Setting the density of BaCdAsF (P4/nmm) by varying the strain along [001] under uniaxial stress

The aim of this part is to find the strain along [001] under uniaxial stress at which the density of BaCdAsF (P4/nmm) reaches 6.295 g/cm³, to within 0.005 g/cm³, using PBEsol calculations in VASP. Only the settings 0, +1, +2 and +3 % were available for the runs.

The search begins at 0 %, where the result is 6.326 g/cm³.

It is known that stretching a crystal usually lowers its density. As the current value was too high, this pointed towards +1 %, and that run returned 6.295 g/cm³. This meets the target of 6.295 g/cm³ within the tolerance, which brought the search to an end.